The band gap of SrTi2PbO6 (I-42m) depends on the biaxial strain in the (110) plane. We look for the setting that gives 1.80 eV, within 0.01 eV. Each run uses PBE in VASP 6.6.1. We restrict the search to the settings we can compute, which are 0, +0.75, +1.5 and +2.25 %.

Run one uses 0 % and yields 1.92 eV. The first run used a setting at one end of the range and gave a value that is too high. Only settings on one side remain. The next run therefore uses +0.75 %, which gives 1.89 eV. The change helps, but too little. The next run goes further, to +2.25 %, and yields 1.79 eV. We are within the tolerance now, and the search stops after three runs.